## Picking out one of the sheets that contain tungsten by its effective hole mass

The task is to pick, from 12 sheets that contain tungsten, one with an effective hole mass of 1.05 mₑ, allowing 0.04 mₑ either way. The effective hole mass of each candidate is calculated with r2SCAN+D3(BJ) in GPAW, one at a time. Before starting, it helps to look at the band gap of the candidates, which earlier calculations have already provided.

```
candidate          form  band gap (eV)
W3MoS8         2 layers            1.4
WMoTe2S2       3 layers            1.1
W3SeS5         2 layers            1.3
WSeS       single layer            1.8
W3MoTeS7       2 layers            1.1
W2TeSe2S   single layer            1.6
WMo3S8         2 layers            1.3
W2Se3S     single layer            1.7
WMoTeSe3   single layer            1.4
WMoSe4         2 layers            1.3
W4Se7S     single layer            1.7
WTeSe          3 layers            0.3
```

Earlier results for sheets that contain tungsten show that those with a larger band gap mostly have a smaller effective hole mass. We used this to guide our choice of candidates.

The first candidate is WMoTe2S2, and its effective hole mass comes out as 2.57 mₑ.

The result is above the target. Following the rule of thumb, we turn to a larger band gap and try WSeS (1.8 eV), which gives 0.41 mₑ.

From a linear estimate based on the last two results, a band gap of about 1.6 eV should reach the target. The best match left is W2TeSe2S, at 1.6 eV, which gives 0.48 mₑ.

That is too low. The next candidate should have a smaller band gap, so we choose W3SeS5, with 1.3 eV, and obtain 1.04 mₑ.

This crystal is therefore the one we set out to find, with 1.05 mₑ as the target, and no further candidates needed checking.